I wanted to find the strain along [0001] under uniaxial stress at which the minimum direct gap of AlN (P6_3/mmc) reaches 3.46 eV, within 0.02 eV, using LDA calculations in Elk 10.4.9. The crystal structures were relaxed beforehand with PBE. I can only run calculations at the following settings: -2.4, -1.2, 0, +1.2 and +2.4 %.

At +1.2 %, the first result was 3.19 eV. With the value too low and only one run done, I chose 0 % as a probe. It gave 3.28 eV. The linear estimate from the two latest runs is -2.4 %. Taking the nearest setting, -2.4 %, I obtained 3.45 eV. The result lies within the tolerance of the target, so no further runs are needed.